Finding the biaxial strain in the plane normal to [111] at which LiCl (rock salt) reaches a target shortest interatomic distance

Which biaxial strain in the plane normal to [111] gives LiCl (rock salt) a shortest interatomic distance of 2.569 Å, within 0.002 Å? Runs with PBE in the unnamed plane-wave code are carried out until this is settled. The setup permits calculations at -1.67, -1.25, -0.83, -0.42, 0, +0.83, +1.25, +2.08 and +2.5 %, and no other values can be chosen.

The first run, at 0 %, gives 2.575 Å. The value obtained so far is too high. Since stretching a crystal usually moves its atoms apart, the next run uses -0.83 %, which gives 2.564 Å. A linear estimate from the last two runs places the target near -0.45 %. We therefore run at -0.42 %, the closest setting available, and obtain 2.570 Å. The result falls within the tolerance, and the search stops after three runs.

All of the runs discussed so far are collected in the following table, in the order of execution.

| strain (%) | shortest distance (Å) |
|---|---|
| 0 | 2.575 |
| -0.83 | 2.564 |
| -0.42 | 2.570 |